Finding the strain along [100] under uniaxial stress that gives CoIrSi2 (P2_1) the wanted volume per atom

The task is to find the strain along [100] under uniaxial stress that brings the volume per atom of CoIrSi2 (P2_1) to 12.341 Å³, within 0.005 Å³, using PET-OMat-S in UPET 0.3.1. The runs available to us cover -2, -1, 0, +1 and +2 %, and nothing in between.

Starting with 0 %, the result is 12.315 Å³.

So far the result is too low. We know that stretching a crystal usually gives it more volume. That points us to +2 %, which comes out at 12.369 Å³.

A straight line through the last two runs hits the target at about +1.0 %. The nearest available setting is +1 %, and there we get 12.341 Å³.

So we are within the tolerance of the target and can stop here.

To keep track, the table below lists every run in the order we made them.

| strain (%) | volume per atom (Å³) |
|---|---|
| 0 | 12.315 |
| 2 | 12.369 |
| 1 | 12.341 |